Search for the share of In replaced by Al that brings the density of In2O3 (C2/m) to 6.744 g/cm³, within 0.100 g/cm³. The values are calculated with r2SCAN in VASP. Runs can be made only at 0, 25, 50, 75 and 100 %. Settings in between cannot be run.

At 100 %, the first run gives 3.621 g/cm³. A value that is too low at an end setting leaves one direction open. The search takes that direction. 50 % gives 5.335 g/cm³.

A straight line through the last two runs reaches the target at about 9 %. The nearest available setting is 0 %. It gives 6.949 g/cm³. The target falls between the runs at 0 % and 50 %. Next: 25 %, with 6.383 g/cm³. No setting meets the tolerance. 0 % and 25 % are neighbouring settings. The target 6.744 g/cm³ lies between their results, but neither result is close enough. The closer one is 0 %, with 6.949 g/cm³. A straight line between the two results reaches the target at about 9 %.